## Searching crystals with the half-Heusler structure for a chosen longitudinal speed of sound

The task is to find, among 12 crystals with the half-Heusler structure, one with a longitudinal speed of sound of 4.744 km/s, give or take 0.080 km/s. Each candidate is calculated in turn with PET-OMAD-S in UPET.

We already know the mean atomic mass of all candidates. Here it is:

```
candidate  mean atomic mass (u)
AlCuRu                     63.9
ScCuSn                     75.7
AlCuIr                     94.2
NaAlGe                     40.9
NaLiS                      20.7
NaSrSb                     77.5
VRuSi                      60.0
TiIrSb                    120.6
AlGaAu                     97.9
TiPtGe                    105.2
HfAlAu                    134.1
LiInGe                     64.8
```

In earlier results for crystals with the half-Heusler structure, those with a higher mean atomic mass mostly had a lower longitudinal speed of sound. This rule shapes which candidate comes next.

1. First up is VRuSi, with a result of 6.187 km/s.
2. This is above the target. A candidate with a higher mean atomic mass should help, and TiIrSb has one, at 120.6 u. Its result is 4.762 km/s.

This crystal matches 4.744 km/s closely enough. The search is over.